**Finding the share of Cd replaced by Zn that gives Cd5SeS4 (Imm2) the wanted lattice parameter c**

This memo records a search for the share of Cd replaced by Zn at which Cd5SeS4 (Imm2) reaches a lattice parameter c of 5.83 Å, give or take 0.02 Å. All runs use PET-MAD-S 1.6 in UPET. I can run the calculation at 0, 20, 60, 80 and 100 % and at no other setting.

Starting point: 0 %, with a result of 5.92 Å. The first run was at the end of the setting range, and its value was too high. With only one direction left, I moved to 60 %, which gave 5.68 Å. A straight line through the last two runs reaches the target at about 22 %. The nearest available setting is 20 %, which gives 5.84 Å. This is close enough to the target of 5.83 Å, and the search ends after three runs.